Choosing among crystals that contain selenium by maximum zone-centre phonon frequency without LO shift

Using SevenNet 0.13.0 with SevenNet-0+D3(BJ), we calculate the maximum zone-centre phonon frequency without LO shift of 11 crystals that contain selenium, one at a time, looking for a value of 138 cm⁻¹ within 8 cm⁻¹. The following table gives the known mean atomic mass for each candidate.

```
candidate   structure  mean atomic mass (u)
In4TeSeS2         R3m                 91.25
Ga4SeS3            Cm                 56.76
In4Se3S          P3m1                 91.03
Ga2SeS            R3m                 62.62
GaSe              R3m                 74.35
Mo4TeSe7           Pm                 88.68
Hg4Te3Se        P-43m                158.02
WMoSe4          P-6m2                 99.28
AlAuSe2        Pmn2_1                 95.47
BiSb3Te5Se         Cm                129.12
Be2HgSeS2        Imm2                 60.28
```

Previous work on crystals that contain selenium shows that a higher mean atomic mass mostly comes with a lower maximum zone-centre phonon frequency without LO shift, which gives us a sensible order in which to try the candidates.

For WMoSe4, the first candidate, the calculated maximum zone-centre phonon frequency without LO shift is 343 cm⁻¹. Too high. A higher mean atomic mass should help, so Hg4Te3Se is next, with a mean atomic mass of 158.02 u. It gives 143 cm⁻¹. That matches the target of 138 cm⁻¹ within the tolerance, and the search is complete after two runs.